At what share of Hf replaced by Zr does the lattice parameter a of HfN (rock salt) come to 3.228 Å, within 0.002 Å? To answer this, we carried out PBE calculations with Quantum ESPRESSO 7.5. The setting can take only the values 0, 33.3, 66.7 and 100 %, and no other values were available for the calculations.

Starting at 66.7 %, we obtain 3.239 Å.

This is too high, and a single run does not show in which direction to move, so a second run was made at 33.3 %. It gives 3.227 Å.

This value is close enough to the target of 3.228 Å, and no further runs are needed.